The bulk modulus of crystals of space group P4/mmm: locating a match

The task: find, among 13 crystals of space group P4/mmm, a crystal whose bulk modulus equals 260.51 GPa to within 9.00 GPa. PET-OMAD-S calculations in UPET handle one candidate at a time.

For each candidate, the table gives the mean nearest-neighbour distance known from earlier calculations.

| candidate | mean nearest-neighbour distance (Å) |
|---|---|
| Cs2GeSnCl6 | 2.8599 |
| Y6GaPbB2 | 2.6739 |
| LaPd2Pb | 3.0499 |
| Ti2Al5Mo | 2.7233 |
| CaHfCd2Sn4 | 3.1231 |
| TiMoCN | 2.1196 |
| NbVC2 | 2.1517 |
| K2ICl | 3.3443 |
| LiNiH2 | 1.8015 |
| ReWO6 | 1.8754 |
| InAg6Au | 2.8776 |
| TaNbRh6 | 2.7157 |
| Ti2TaNbRu4 | 2.6787 |

We let earlier results guide the choice: for crystals of space group P4/mmm, the bulk modulus is mostly lower where the mean nearest-neighbour distance is larger.

A first calculation for CaHfCd2Sn4 yields 61.32 GPa.

Since the value is too low, we choose TiMoCN, with a smaller mean nearest-neighbour distance of 2.1196 Å, and obtain 262.48 GPa.

With 262.48 GPa, TiMoCN answers the question after two runs.